**Search over biaxial strain in the (010) plane for a target minimum direct gap in TaVO5 (P2_1/m)**

We want to know the biaxial strain in the (010) plane at which TaVO5 (P2_1/m) has a minimum direct gap of 1.72 eV, to within 0.01 eV. The runs below were done with PBEsol in VASP. Results can be looked up for the settings -3, -1.5, 0, +1.5 and +3 %, but not for any intermediate setting.

The search begins with a run at +3 %. The result is 1.78 eV. With the first run at the edge of the range and its value too high, there is just one direction left. We continue with +1.5 % and obtain 1.75 eV.

The last two runs, joined by a straight line, point to about 0.0 %. The nearest available setting is 0 %. It gives 1.72 eV. Since this is within the tolerance, the search is complete.